Among 13 crystals that contain carbon, a crystal with a density of 6.792 g/cm³, within 0.500 g/cm³, is sought. Each density comes from an r2SCAN calculation in the unnamed plane-wave code, done one candidate after another.

Below, the known mean atomic mass is given for each candidate.

| candidate | structure | mean atomic mass (u) |
|---|---|---|
| Ge5C | Imm2 | 62.53 |
| Ta3CN2 | R32 | 97.15 |
| Zr3NbC4 | Cmmm | 51.83 |
| InBiC3N6 | R3c | 40.35 |
| Y2CN2O2 | P-3m1 | 35.69 |
| TiC2O6 | C222 | 18.65 |
| TiSi2GeSn2C2 | P3m1 | 54.76 |
| BaC2 | C2/m | 53.78 |
| Ta6CN2 | P312 | 125.08 |
| Hf2CN | R3m | 95.75 |
| YNbInC | P6_3mc | 77.16 |
| HfNb3C2N2 | P-6m2 | 63.66 |
| Mg2ZnC3N6 | C2/m | 19.51 |

Earlier results for crystals that contain carbon show that those with a higher mean atomic mass mostly have a higher density, and this guides the choice.

The search begins with Ge5C, which gives 5.556 g/cm³.

YNbInC follows, as its mean atomic mass of 77.16 u is higher and the last result was too low. The result is 6.881 g/cm³.

With the target of 6.792 g/cm³ met within the tolerance, this crystal is the one that was looked for.